Finding the biaxial strain in the (001) plane at which TiO2 (C2/m) reaches a target density

To answer at which biaxial strain in the (001) plane the density of TiO2 (C2/m) reaches 3.67 g/cm³ within 0.01 g/cm³, runs with PET-OMat-S in UPET 0.3.1 are carried out. Within this work, runs are possible at -1.6, -0.8, 0, +0.8 and +1.6 % and at no other settings.

First, 0 % is tried, giving 3.61 g/cm³.
It is known that stretching a crystal usually lowers its density. With the present value too low, the next run therefore uses −0.8 %, which yields 3.65 g/cm³.
Still short of the target after a step in the right direction, the search goes on to −1.6 %. The result is 3.67 g/cm³.
This is within the tolerance, so the search ends here.